We look for a crystal with an ionisation energy of 6.83 eV within 0.10 eV among 11 films that contain zirconium. Each candidate gets its own PBEsol calculation in VASP.

Earlier calculations give the mean nearest-neighbour distance of each candidate, as the following table lists.

```
candidate          crystal structure                    film  mean nearest-neighbour distance (Å)
Zr3Sn3Te2S10(110)                  –  8 Å, Te at the surface                               2.4793
ZrSe2(100)                    Pca2_1                  13.3 Å                               2.5855
Zr3W2O10(110)                      –   7 Å, W at the surface                               1.9435
Zr4As4C(100)                  I4/mmm                   4.6 Å                               2.4159
Li2ZrF6(10-10)                 P-31m                   4.3 Å                               1.9392
Ba2ZrS4(100)                  I4/mmm                   7.4 Å                               2.6568
ZrSiC2(11-20)                   P3m1                   6.6 Å                               1.9418
ZrTiO4(100)                    I-4m2                   7.8 Å                               1.9068
Sr2ZrHfO6(100)                  I4/m                  11.5 Å                               2.1134
ZrO2(110)                          –  7 Å, Zr at the surface                               1.9954
ZrS2(001)                     P2_1/c                   9.3 Å                               2.4509
```

Among films that contain zirconium, a larger mean nearest-neighbour distance mostly goes with a lower ionisation energy, according to earlier results. This guides our choice of candidates. First we compute ZrSiC2(11-20) and find an ionisation energy of 3.93 eV. Since the value is too low, we choose ZrTiO4(100), with a smaller mean nearest-neighbour distance of 1.9068 Å, and obtain 6.82 eV. With this the target 6.83 eV is reached, and this crystal is our answer. The search uses two runs.